## The effective electron mass of crystals that contain magnesium and the choice of a suitable crystal

From 11 crystals that contain magnesium, a crystal is to be identified whose effective electron mass is 0.280 mₑ, within 0.006 mₑ. The effective electron mass is obtained one candidate at a time from PBE calculations in FLEUR MaX-R8.1. The geometries used here come from a relaxation carried out beforehand with LDA. For each candidate, the band gap has already been calculated. The values are as follows.

| candidate | band gap (eV) |
|---|---|
| Mg4HgO5 (Immm) | 0.9 |
| Mg4ZnO5 (Immm) | 3.6 |
| Mg2ZnO3 (P-3m1) | 3.4 |
| KMgSb (P4/nmm) | 1.3 |
| MgZnGe2O6 (R3) | 3.3 |
| CaMg4O5 (Immm) | 4.5 |
| Li6MgCl8 (Fm-3m) | 6.4 |
| Mg2SiGeO6 (R3) | 5.0 |
| MgHgS2 (R3m) | 0.9 |
| MgZnF4 (Cmmm) | 5.2 |
| Mg5ZnO6 (P-3m1) | 3.8 |

Since earlier results for crystals that contain magnesium show that a larger band gap mostly accompanies a larger effective electron mass, this relation serves as a guide in choosing among the candidates.

The first crystal calculated is MgZnF4, with a result of 0.507 mₑ. Since the value is too high, a candidate with a smaller band gap is chosen, namely KMgSb (1.3 eV). The calculation gives 0.277 mₑ. This lies within the tolerance, and the crystal is accordingly the one sought.